Which of 10 crystals of three elements has a band gap of 0.670 eV, within 0.080 eV? To find out, we calculate the band gap for one candidate after another with PBEsol in VASP.

For each candidate, the formation energy is known from earlier work, and the table below summarises it.

| candidate | structure | formation energy (eV/atom) |
|---|---|---|
| CoNiPd2 | P3m1 | 0.07 |
| LiCuCl2 | P4/mmm | −0.78 |
| BaCd3O4 | Cmmm | −1.29 |
| Sr2Cl2O | Cmmm | −2.52 |
| Lu4S3O3 | Pm | −2.78 |
| ZnNi3O4 | R-3m | −0.85 |
| Na2CuO2 | P-3m1 | −0.74 |
| Nb2RuN3 | P-62m | −0.48 |
| Zr2Se3S | C2 | −1.01 |
| Si2Sn2Pb | R3m | 0.25 |

To pick candidates, we rely on what earlier results for crystals of three elements show: those with a higher formation energy mostly have a smaller band gap.

For Nb2RuN3, the first candidate, the calculation yields 0.000 eV. Below target. A candidate with a lower formation energy is taken: Zr2Se3S, formation energy = −1.01 eV/atom, giving 1.392 eV. Drawing a straight line through the two latest results suggests a formation energy of roughly −0.74 eV/atom. The closest remaining crystal is Na2CuO2, at −0.74 eV/atom, which yields 0.000 eV. Fitting a straight line through the two most recent results gives a formation energy of about −0.87 eV/atom, and the nearest remaining candidate, ZnNi3O4 at −0.85 eV/atom, yields 0.679 eV. This crystal meets the tolerance, and the search closes after four runs.